**Identifying which of the crystals of space group Imm2 meets a set volume per atom**

This search looked for a crystal among 12 crystals of space group Imm2 whose volume per atom was 21.056 Å³ to within 0.800 Å³. Each candidate was calculated separately with PBE in VASP 6.6.1.

For each candidate, the mean atomic mass was known beforehand:

```
candidate,mean atomic mass (u)
Hf2SiGeO8,48.81
BeCd2Se2S,70.64
MgZn2TeS2,57.80
ZrHfRu3N5,64.30
Ga2B3PN4,25.89
ZnCdNiO3,47.41
ZrTi2NbO8,33.99
HfTaWC3,96.55
Zn2BeTeS2,55.25
Sn3TeSeS,99.13
GeBi2Te3S,129.35
Zn2HgTe3,119.02
```

Earlier results for crystals of space group Imm2 showed that those with a higher mean atomic mass mostly had a larger volume per atom. This guided the choice of candidates. Sn3TeSeS was calculated first and gave 28.892 Å³. Being too high, the value called for a crystal with a lower mean atomic mass. BeCd2Se2S, at 70.64 u, was chosen and gave 23.729 Å³. A straight line through the last two results put the target at a mean atomic mass of about 55.89 u. Of the remaining candidates, Zn2BeTeS2 came nearest, with 55.25 u, and it gave 20.986 Å³. This crystal was accepted as the one sought, which ended the search.